This search looked for a crystal among 13 crystals that contain arsenic whose formation energy came to -0.26 eV/atom within 0.04 eV/atom, calculating each candidate in turn with LDA in CP2K.

For all candidates, the mean atomic mass had been known in advance:

| candidate | mean atomic mass (u) |
|---|---|
| MgPbAsP (I2_12_12_1) | 84 |
| AlGa2InAs4 (I-42m) | 73 |
| CrAsSe3 (C2/m) | 73 |
| Al3SbAsP (P3m1) | 51 |
| Bi5AsTe3Se3 (P3m1) | 145 |
| Cu3AsSeS3 (R3m) | 55 |
| In3SbAs2 (I-4m2) | 103 |
| Al4SbAsP2 (Pmm2) | 46 |
| CaGaAsO (P6_3mc) | 50 |
| AlGa4InAs6 (Cm) | 73 |
| In4Sb3As (Amm2) | 112 |
| GaBSbAs (P3m1) | 69 |
| CdAgAsO4 (Cmcm) | 51 |

The choice of candidates followed earlier results for crystals that contain arsenic, in which a higher mean atomic mass mostly came with a higher formation energy. First, CaGaAsO was calculated, giving -1.74 eV/atom. The value lay below the target. In4Sb3As, with a higher mean atomic mass of 112 u, was calculated next and gave -0.12 eV/atom. The linear estimate from the last two results pointed to a mean atomic mass of about 107 u, and In3SbAs2, whose mean atomic mass was 103 u, came closest of the remaining crystals. It gave -0.16 eV/atom. A straight line through the last two results put the target at a mean atomic mass of about 80 u. Of the remaining candidates, MgPbAsP (84 u) came nearest and gave -0.14 eV/atom. The result for MgPbAsP moved away from the target, against the rule of thumb, so the mean atomic mass was not all that counted. The search went on. A result that high called for a lower mean atomic mass. The next candidate, CrAsSe3, with a mean atomic mass of 73 u, gave -0.23 eV/atom. This was the crystal that had been looked for, and the search ended.